**Finding the share of Au replaced by Pt that gives AgAu4 (P-1) a wanted lattice parameter c**

Our aim is to tune the share of Au replaced by Pt until the lattice parameter c of AgAu4 (P-1) equals 6.227 Å within 0.005 Å, with every step computed using EAM in LAMMPS. Runs can be made at 0, 25, 62.5, 75 and 100 %, but not at values in between or beyond these.

A first calculation at 25 % returns 6.412 Å. This is too high, and a single run does not tell us which way to move, so a second run is made at 62.5 %. It gives 6.291 Å. A straight line through the last two runs reaches the target at about 82 %. The nearest available setting is 75 %, and there the result is 6.241 Å. The last step went the right way but not far enough, so the next run is at 100 %, further on. It gives 6.228 Å. This lies within the tolerance of the target, so the search ends here.